### Finding the share of Al replaced by In that gives AlSb (zinc blende) the wanted entropy at 298 K

Goal: the share of Al replaced by In that brings the entropy at 298 K of AlSb (zinc blende) to 44 J/(K·mol of atoms), within 1 J/(K·mol of atoms). Each run is a calculation with PET-OMAD-S in UPET 0.3.1. The setup allows runs at 0, 25, 50, 75 and 100 %, with no settings in between or beyond these.

I start at 75 %, which gives 41 J/(K·mol of atoms).
That is lower than wanted. A second run at 100 %, to find the direction, gives 44 J/(K·mol of atoms).
The result is within the tolerance, so no further runs are needed. The search took two runs in total.